## Picking one of the crystals of space group P6_3/mmc to match a band gap

Calculations with B3LYP in VASP, done one candidate at a time, were used to find which of 9 crystals of space group P6_3/mmc has a band gap of 5.203 eV, within 0.100 eV. The structures had been relaxed with PBE beforehand.

Candidates with their known mean atomic mass:

```
candidate  mean atomic mass (u)
SrTiO3                     36.7
RuGe                       86.8
YN                         51.5
ScBiO3                     60.4
NaAuTe                    115.9
AlN                        20.5
ScN                        29.5
ScInO3                     41.6
GaN                        41.9
```

In crystals of space group P6_3/mmc, the mean atomic mass and band gap have mostly moved in opposite directions in earlier results: a higher mean atomic mass, a smaller band gap. That is used to pick the next candidate.

First candidate: NaAuTe, with a band gap of 0.584 eV. Below target, so the next candidate has a lower mean atomic mass: ScN at 29.5 u. It gives 1.928 eV. Too low, so next a crystal with a lower mean atomic mass: AlN (20.5 u), which gives 5.177 eV. That is close enough to 5.203 eV to be within the tolerance, so this crystal is the one sought.